**Selection of a crystal by electron affinity among sheets that contain hafnium**

This section searches 8 sheets that contain hafnium for an electron affinity of 5.18 eV, within 0.03 eV. Calculations are done individually with VASP, using r2SCAN+D3(BJ).

Values of mean nearest-neighbour distance for each candidate, from earlier calculations, are listed below.

| candidate | form | mean nearest-neighbour distance (Å) |
|---|---|---|
| Zr2HfSnS8 | 2 layers | 2.5424 |
| HfTeSe | parallel, Se over Se | 2.7361 |
| HfSn3S8 | single layer | 2.5562 |
| Hf2TiS6 | single layer | 2.4762 |
| Hf2TeSe2S | single layer | 2.6329 |
| Hf3Se5S | 2 layers | 2.6050 |
| ZrHf3Se8 | single layer | 2.6673 |
| Hf2Se3S | single layer | 2.6113 |

Earlier results show that electron affinities of sheets that contain hafnium mostly fall as their mean nearest-neighbour distances rise. The choice of candidates follows this.

The first candidate is Hf2TeSe2S. Its electron affinity comes out as 4.81 eV. Too low. Moving to a smaller mean nearest-neighbour distance, the next run is HfSn3S8 (mean nearest-neighbour distance 2.5562 Å), with a result of 5.75 eV. A straight line through the last two results puts the target at a mean nearest-neighbour distance of about 2.6027 Å. Of the remaining candidates, Hf3Se5S comes nearest (2.6050 Å), and it gives 4.96 eV. The three runs completed do not yield the wanted crystal. Taken together with the search rule, they bound its mean nearest-neighbour distance between 2.5562 Å and 2.6050 Å. None of the candidates not yet computed has a mean nearest-neighbour distance in that interval, so the search stops here. The closest result was Hf3Se5S's, at 4.96 eV.